Here we search among 8 crystals with the Heusler structure for one with a Debye temperature of 227 K, within 8 K. Each candidate is calculated in turn with PBEsol in GPAW 26.7.0. Before starting, we gather the mean nearest-neighbour distances of the candidates from earlier calculations, as shown in the table below.

```
candidate	mean nearest-neighbour distance (Å)
MgNi2Sn	2.636
Ca2LiGa	3.212
Fe2CoRh	2.511
LaMg2Ag	3.100
Ca2LiTl	3.296
KNa2Bi	3.392
FeRu2Sn	2.663
HfRu2Sn	2.759
```

Earlier results for crystals with the Heusler structure show that those with a larger mean nearest-neighbour distance mostly have a lower Debye temperature, and we use this to guide the choice. FeRu2Sn goes first, with a Debye temperature of 408 K. To bring the result down, we choose KNa2Bi, whose mean nearest-neighbour distance is larger at 3.392 Å. The calculation gives 183 K. Going by a linear estimate through the last two results, the target lies at a mean nearest-neighbour distance near 3.249 Å. Among the remaining crystals, Ca2LiGa is closest with 3.212 Å, and it gives 333 K. A linear estimate from the last two results places the target near a mean nearest-neighbour distance of 3.339 Å. The closest remaining candidate is Ca2LiTl, at 3.296 Å, which gives 240 K. No untried candidate has a mean nearest-neighbour distance between 3.296 Å and 3.392 Å, which is where the results so far and the search rule place the wanted crystal. The search therefore closes here, after four runs, with Ca2LiTl's 240 K as the closest result.